**Matching a target density of states near the Fermi level within crystals of space group P6_3mc**

This search covered 13 crystals of space group P6_3mc and sought a density of states near the Fermi level of 0.05 states/eV per atom, within 0.01 states/eV per atom. Each candidate was calculated individually with PBEsol using GPAW 26.7.0.

Earlier calculations had provided the volume per atom for every candidate, as summarised in the following table.

```
candidate  volume per atom (Å³)
ScAuGe                     18.3
LiTlGe                     21.6
CaGe2                      23.1
LuCuSn                     19.8
BeAgSb                     19.2
BeAuSb                     19.6
RuWCN                      10.2
TiC                        11.5
YAuGe                      20.3
Ge3C                       17.1
ScTaInC                    16.3
NbSiC2                     12.2
SiGe2Sn                    24.9
```

For crystals of space group P6_3mc, earlier results indicated that the density of states near the Fermi level was mostly lower when the volume per atom was larger. The choice of candidates followed this trend.

1. We began with YAuGe, which gave 0.25 states/eV per atom.
2. This result was too high, so a crystal with a larger volume per atom was taken next: SiGe2Sn, with 24.9 Å³, gave 0.05 states/eV per atom.

The result met the target of 0.05 states/eV per atom within the tolerance, and this crystal was taken as the one sought.